The aim is to find the biaxial strain in the (001) plane at which the volume per atom of Mn3Ga4Ni9 (P4/mmm) reaches 11.83 Å³, within 0.01 Å³. Calculations with PET-OMat-S in UPET 0.3.1 are used to answer this. Runs can be carried out at -1.6, -0.8, 0, +0.8 and +1.6 %, and at no other settings.

A first calculation is made at 0 % and gives 11.89 Å³. As the result is too high and stretching a crystal usually gives it more volume, the search moves to -0.8 %. That run gives 11.83 Å³. With this value inside the tolerance, no further runs are needed.